CoNiSiGe (Pmm2): the biaxial strain in the (010) plane that gives the wanted Fermi velocity

For CoNiSiGe (Pmm2), the biaxial strain in the (010) plane giving a Fermi velocity of 2.99 ×10⁵ m/s (within 0.02 ×10⁵ m/s) is determined by a series of PBEsol runs in Quantum ESPRESSO. Calculations are available for -2.4, -1.2, 0, +1.2 and +2.4 % only.

At 0 %, the first run yields 3.09 ×10⁵ m/s. The value exceeds the target, but the direction of change cannot be told from a single run. A further run at +1.2 % gives 2.98 ×10⁵ m/s. This is within the tolerance, and the search is ended. Interpolation between the runs places exactly 2.99 ×10⁵ m/s at about +1.09 %.